Among 10 crystals of space group Pmm2, we want one whose estimated Vickers hardness comes to 5.08 GPa, within 0.10 GPa. The calculations use SevenNet-0 in SevenNet, one candidate at a time. Earlier calculations give us the bulk modulus of every candidate, listed here:

<table>
<tr><th>candidate</th><th>bulk modulus (GPa)</th></tr>
<tr><td>Al5InAs6</td><td>61.93</td></tr>
<tr><td>GaAl3As4</td><td>65.46</td></tr>
<tr><td>AlGaSbP</td><td>59.45</td></tr>
<tr><td>Si5Ge6Sn</td><td>66.76</td></tr>
<tr><td>AlGa2InSb4</td><td>41.35</td></tr>
<tr><td>In2AsP</td><td>49.15</td></tr>
<tr><td>Al5BAs6</td><td>70.71</td></tr>
<tr><td>GaB3As4</td><td>100.39</td></tr>
<tr><td>GaIn7N8</td><td>118.49</td></tr>
<tr><td>AlGaPN</td><td>86.63</td></tr>
</table>

Earlier results for crystals of space group Pmm2 show that those with a higher bulk modulus mostly have a higher estimated Vickers hardness. We use this to guide our choice.

We start with GaAl3As4. Its estimated Vickers hardness comes out as 4.89 GPa. Since the result is too low, the next candidate should have a higher bulk modulus. We take Si5Ge6Sn (66.76 GPa) and get 3.84 GPa. Here the rule of thumb fails, since Si5Ge6Sn gives a value further from the target. The bulk modulus is not all that matters, so we keep searching. To bring the value up, we go to a crystal with a higher bulk modulus: AlGaPN, at 86.63 GPa. This gives 5.43 GPa. Too high. So we look for a lower bulk modulus and choose Al5BAs6, at 70.71 GPa. Its result is 5.10 GPa. We have found our crystal, so the search is finished.